# Films that contain nickel: looking for a chosen density of states near the Fermi level

This search covers 10 films that contain nickel. The goal is a density of states near the Fermi level of 1.6 states/eV per atom within 0.1 states/eV per atom, and we calculate candidates one at a time using PBE in VASP.

Below is the mean nearest-neighbour distance of each candidate, as found in earlier calculations.

| candidate | crystal structure | film | mean nearest-neighbour distance (Å) |
|---|---|---|---|
| SrNi2As2(100) | I4/mmm | 4.2 Å | 2.433 |
| AlNi(001) | Pmmn | 20.4 Å | 2.454 |
| Ni3Pd2(001) | C2/m | 10.9 Å | 2.491 |
| NiS2(001) | Pnma | 11.1 Å | 2.170 |
| FeNi(101) | P4/mmm | 12.3 Å | 2.485 |
| NiIrSi2(110) | Pmc2_1 | 8.7 Å | 2.319 |
| CoNiRuSi6(100) | Imm2 | 3.8 Å | 2.317 |
| Ni3Pd(111) | Cu3Au type | 4.2 Å | 2.475 |
| LaNiIrAs2(100) | P4/nmm | 4.4 Å | 2.482 |
| VNiPt(110) | Imm2 | 4.3 Å | 2.427 |

Earlier results for films that contain nickel show that those with a larger mean nearest-neighbour distance mostly have a higher density of states near the Fermi level, which helps choose where to look next.

Our first calculation is for CoNiRuSi6(100) and gives 0.5 states/eV per atom. Too low a value calls for a larger mean nearest-neighbour distance. The candidate Ni3Pd2(001), with 2.491 Å, is calculated next and gives 1.6 states/eV per atom. That matches the target of 1.6 states/eV per atom, and the search ends after two runs.